The maximum atomic spin moment as a search criterion across films with (001) faces that contain nickel

Target: a maximum atomic spin moment of 3.05 μB, within 0.09 μB. Candidates: 14 films with (001) faces that contain nickel. Method: r2SCAN in VASP 6.6.1, one candidate per run. All geometries had been optimized with PBEsol before this work.

Earlier calculations provide the following values of density of states near the Fermi level.

| candidate | crystal structure | film | DOS within 0.2 eV of the Fermi level (states/eV per atom) |
|---|---|---|---|
| Co4Ni(001) | Immm | 18.3 Å | 0.89 |
| Co3Ni2Pt(001) | – | 10 Å, Co at the surface | 0.90 |
| FeNi2Ru(001) | – | 8 Å, Ru at the surface | 0.86 |
| Ni2PdPt(001) | – | 9 Å, Pt at the surface | 0.82 |
| Co2Ni2CuPt(001) | – | 10 Å, Cu at the surface | 0.77 |
| FeNi(001) | C2/m | 8.5 Å | 0.67 |
| Ni2CuPt(001) | – | 8 Å, Pt at the surface | 0.96 |
| CoNi(001) | Fd-3m | 6.9 Å | 1.11 |
| MnFeNi2(001) | – | 8 Å, Mn at the surface | 0.62 |
| NiCu(001) | C2/m | 12.7 Å | 0.92 |
| Fe2CoNi(001) | Cmcm | 6.1 Å | 0.54 |
| NiPd3(001) | C2/c | 8.8 Å | 0.93 |
| Ni3S2O(001) | – | 14 Å, O at the surface | 0.55 |
| NiPd(001) | – | 9 Å, Pd at the surface | 0.87 |

Among films with (001) faces that contain nickel, those with a higher density of states near the Fermi level mostly have a smaller maximum atomic spin moment, according to earlier results. The search uses this trend. For Co4Ni(001), the first candidate, the maximum atomic spin moment is 1.98 μB. Since this is too low, a crystal with a lower density of states near the Fermi level is taken next: FeNi(001), with a density of states near the Fermi level of 0.67 states/eV per atom, which gives 3.10 μB. It meets the target within the tolerance. The search ends after two runs.